## Finding the biaxial strain in the (001) plane at which B2AsN (P-4m2) reaches a given volume per atom

A value of the biaxial strain in the (001) plane is looked for at which the volume per atom of B2AsN (P-4m2) lies within 0.03 Å³ of 9.48 Å³. The calculations are done in UPET 0.3.1 with PET-OMat-S. Calculations can be run only at the following settings: -2, -1, 0, +1 and +2 %.

At 0 %, the first run gives 9.74 Å³.

A value that is too high has been obtained. As stretching a crystal usually gives it more volume, the next run is made at -2 %. This run yields 9.48 Å³. The result is close enough to the target, 9.48 Å³, and no further runs are needed. In total, two runs were made.